We want to find the share of As replaced by P at which InAs (zinc blende) has a Debye temperature of 253.6 K, give or take 5.0 K. To find it, we run GFN1-xTB in tblite. We can only run the calculation at a fixed set of settings, namely 0, 25, 50, 75 and 100 %.

At 25 %, the first calculation comes out at 185.7 K.

The result is too low. To find out which direction helps, we make a second run at 0 %, which comes out at 168.1 K.

Wrong direction. So we switch to the other side and try 50 %, which gives 211.5 K.

If we draw a straight line through the last two runs, it reaches the target at about 99 %. The nearest setting we can use is 100 %, and that gives 263.7 K.

We've bracketed the target between 50 % and 100 %. So we go to 75 %, between the two, and get 237.0 K.

Between 75 % and 100 % there is no other setting to try, and the target of 253.6 K lies between their results. Neither is within the tolerance. The best we have is 100 %, with 263.7 K. A straight-line interpolation suggests the target would sit near 91 %.